The objective is a shortest interatomic distance of 2.434 Å for Cu (fcc), to within 0.004 Å, by adjusting the pressure. Each run is an r2SCAN calculation in the unnamed code. Only the following settings can be evaluated: -2, -1, 0, 0.9, 2.1, 4.5, 9, 15, 22.5 and 30 GPa.

At 0 GPa, the initial run gives 2.529 Å. The value so far is too high. Since pressure usually brings the atoms closer together, the next run uses 0.9 GPa, which gives 2.525 Å. From a straight line through the previous two points, the target should be reached at roughly 21.37 GPa. The next run, at 22.5 GPa, gives 2.442 Å. Moving in the same direction, a run is made at 30 GPa, since the previous step fell short. It gives 2.420 Å. The search ends without a setting that satisfies the tolerance. Between the adjacent settings 22.5 GPa and 30 GPa the result crosses 2.434 Å, but neither value is close enough. Of the two, 22.5 GPa comes closest with 2.442 Å. Interpolating linearly, the target would be reached at about 25.23 GPa.